The minimum optical phonon frequency of LiIn2Ru (Heusler) is to be brought to 114 cm⁻¹, within 3 cm⁻¹, by choosing the biaxial strain in the (110) plane. Calculations use PBE in SIESTA. Only the settings 0, +1.5, +3 and +4.5 % are available for calculation.

The search starts at 0 %, which gives 142 cm⁻¹. At the starting setting, which lies at one end of the range, the value came out too high. All remaining candidates lie on one side of this setting. Of these, +1.5 % was run next. Its result is 121 cm⁻¹.

A larger step in the same direction is needed. The run at +3 % gives 105 cm⁻¹. Between +1.5 % and +3 % there is no further setting to try. The results for these two settings enclose the target of 114 cm⁻¹. Neither is close enough to it. The best available choice is +1.5 %, which gives 121 cm⁻¹. A linear estimate puts the target at about +2.2 %.